I now ask what strain along a shortest lattice vector under uniaxial stress brings the minimum direct gap of PtSnS4 (single layer) to 1.539 eV, allowing a tolerance of 0.005 eV. To find out, I carried out a series of LDA calculations in FLEUR. The crystal structures used here had previously been relaxed with r2SCAN. Calculations are available only at the following settings: 0, +1, +2 and +3 %.

A first calculation at 0 % yields 1.639 eV. I began at one end of the range of settings, and the result there was too high. All remaining candidates lie on the opposite side, so the second run uses +1 %. It gives 1.616 eV.

The last step went in the right direction but not far enough, so I moved further, to +2 %. This gives 1.582 eV. On a linear estimate from the last two runs, the target lies at about +3.3 %. The next run was therefore at +3 %, which is as close as the settings allow, and it gives 1.540 eV. This lies within the tolerance of the target, so I end the search here, after four runs.

Every run mentioned above is listed in the next table, in the sequence in which I carried them out.

```
strain (%)	minimum direct gap (eV)
0	1.639
1	1.616
2	1.582
3	1.540
```